### Search among point defects in crystals that contain scandium for a given maximum gap near the Fermi level

The task is to find which of 10 point defects in crystals that contain scandium has a maximum gap near the Fermi level of 0.953 eV, within 0.100 eV. Single-candidate runs with PBE in the unnamed code are used. The distance to the site's neighbours of each candidate, known from earlier calculations, is listed below.

```
candidate,crystal structure,defect,mean distance to neighbours (Å)
Sc2GaInN4,P3m1,"Se-doped, cell of 32 atoms",2.5725
ScN,P6_3/mmc,"C-doped, cell of 32 atoms",2.2192
ScAl2InO6,R3,"Hf-doped, cell of 40 atoms",2.1263
Na3ScCl6,P2_1/c,"Ti-doped, cell of 40 atoms",2.4491
ScTaO4,C2/c,"Ti-doped, cell of 24 atoms",2.2727
ScGaO3,Cm,"Hg-doped, cell of 30 atoms",2.3588
LuScSi2O7,C2,"Ca-doped, cell of 44 atoms",2.3572
ScPO4,I-4,"Zn-doped, cell of 24 atoms",1.9320
Sc2ZnGeO6,R3,2.38% F,2.2929
ScInO3,R3c,"Pb-doped, cell of 40 atoms",2.3744
```

For point defects in crystals that contain scandium, earlier results indicate that the maximum gap near the Fermi level is mostly smaller when the distance to the site's neighbours is larger. This is used to select candidates. Starting with Hg-doped ScGaO3 gives 2.208 eV. This is too high, so a crystal with a larger distance to the site's neighbours is next: Se-doped Sc2GaInN4, with a distance to the site's neighbours of 2.5725 Å. It gives 0.948 eV. With a deviation from 0.953 eV inside the tolerance, this crystal is the one sought.